Tuning the volume per atom of Hf2NiRu (P4/mmm) by varying the biaxial strain in the (001) plane

The aim of this part was to find the biaxial strain in the (001) plane at which the volume per atom of Hf2NiRu (P4/mmm) reached 16.405 Å³, within 0.020 Å³. To answer this, calculations were run with PET-OMAD-S in UPET. The only settings at which runs could be carried out were -1, 0, +1 and +2 %.

A first run was made at 0 %. It gave 16.112 Å³.

At this point the value was too low. From physics, stretching a crystal usually gives it more volume. Following this, +1 % was run next and gave 16.264 Å³.

A linear estimate from the last two runs put the target at about +1.9 %. The closest setting available was +2 %, and the run there gave 16.400 Å³.

Since this lay within the tolerance, no further runs were needed, and three runs had been made in total.